The task here is to find the biaxial strain in the (0001) plane at which the volume per atom of ZrHfTeSe3 (P3m1) comes to 26.4 Å³, within 0.1 Å³. We answer it by calculation with r2SCAN+D3(BJ) in VASP 6.6.1. Only a discrete set of settings can be examined here, namely -0.5, 0, +0.5 and +1 %.

Starting at 0 %, we find 26.6 Å³. It helps here to recall that stretching a crystal usually gives it more volume. The value obtained so far is too high, so the next run uses -0.5 %, on the side this indicates, and yields 26.4 Å³. This lies within the tolerance of the target, so the search ends after two runs.